Target: a band gap of 3.718 eV, within 0.100 eV, among 16 crystals of space group C2/m that contain oxygen. Each candidate is calculated in turn with PBEsol in Quantum ESPRESSO 7.5. The formation energy of each candidate is known from earlier calculations:

```
candidate	formation energy (eV/atom)
HfTi3O8	-3.237
Li5NbO5	-2.337
Na2MnO3	-1.762
Na2IrO3	-1.235
Li2CrCoO4	-1.846
InAg7O4	-0.112
BaMoP2O8	-2.443
BaZr2O5	-3.364
KTaO3	-2.702
BaHfAg2O4	-2.017
Mg2ZnCdO4	-1.951
Na5ReO6	-1.772
Zr6Al2CO	-1.021
ZrHf4O10	-3.545
La4SeSO4	-3.184
CsNa3O2	-1.125
```

For crystals of space group C2/m that contain oxygen, earlier results show that a higher formation energy mostly goes with a smaller band gap, and the choice of candidates follows this.

The search begins with Li2CrCoO4, at 0.721 eV. To raise the result, ZrHf4O10 is chosen for its lower formation energy of -3.545 eV/atom. It gives 3.673 eV. With the target of 3.718 eV met within tolerance, this crystal ends the search. In total, two runs were made.